The aim is the thickness of a film with (010) faces at which Hg (bcc) has a work function of 3.931 eV, within 0.010 eV. Runs with PBE in CP2K 2026.2 are used to find it. Runs are available only at 8.5, 11.3, 14.1 and 16.9 Å.

At 14.1 Å, the first result is 4.163 eV.

With the result too high and only one run so far, a second is made at 8.5 Å: 3.933 eV.

This meets the target of 3.931 eV within the tolerance, and the search stops after two runs.